**Finding the share of Au replaced by Ag that gives Au (fcc) a chosen volume per atom**

At what share of Au replaced by Ag does the volume per atom of Au (fcc) come to 16.654 Å³, within 0.020 Å³? Calculations with PBEsol in VASP answer this. The available settings are limited to 0, 25, 50, 75 and 100 %.

At 100 %, the first calculation yields 16.621 Å³. The first run already used a setting at one end of the range, and its result came out too low. That leaves only the settings on one side, so the next run uses 50 %, which gives 16.741 Å³. From a straight line through the previous two runs, the estimate is about 86 %. The next run is at 75 %, as near to it as we can get, giving 16.667 Å³. This lies within the tolerance around the target of 16.654 Å³, and the search stops after three runs.